**Looking through crystals of space group Pm that contain silicon for a suitable density**

This part looks for a crystal among 11 crystals of space group Pm that contain silicon whose density is 8.1 g/cm³, with a tolerance of 0.2 g/cm³. Candidates are calculated one after the other with PET-OMat-S, using UPET 0.3.1. Each candidate's mean atomic mass is known in advance and appears in the table below.

```
candidate,mean atomic mass (u)
HfSi2N4,41.53
Ni2IrMoSi4,64.74
V3Ni4Si,51.96
NiPdSiGe,66.46
Ni2Ru2Si3Ge,59.55
Si7Ge,33.65
Ni2PdPtSi2Ge2,77.54
HfSiGe3SnN8,46.80
HfV2WSi4,72.07
Ni2Pt2Si3Ge,83.05
Si3Ge2SnC2,46.53
```

The choice of candidates was guided by a trend seen in earlier results for crystals of space group Pm that contain silicon: those with a higher mean atomic mass mostly have a higher density. The first candidate is Ni2PdPtSi2Ge2, and its density comes out as 8.9 g/cm³. Since the result is above the target, a crystal with a lower mean atomic mass is chosen next. This is HfV2WSi4, whose mean atomic mass is 72.07 u, and it gives 8.2 g/cm³. This result is close enough to the target of 8.1 g/cm³, so the search ends with this crystal after two runs.